Here I looked for the biaxial strain in the (0001) plane that gives GeSiC2 (P3m1) a density of 4.54 g/cm³, allowing a deviation of 0.01 g/cm³. All runs used r2SCAN in VASP 6.6.1. Since the calculations can only be done at -1, 0, +1 and +2 %, the question really comes down to which of these settings gets closest.

I started at -1 %, which gives 4.71 g/cm³. The current result is too high, and stretching a crystal usually lowers its density. Putting those two together, the next setting to try was 0 %. It gave 4.62 g/cm³. From the last two runs, a linear estimate gives about +0.9 %. Taking the nearest available setting, +1 %, the result is 4.54 g/cm³. That is close enough to 4.54 g/cm³, so no further runs were needed.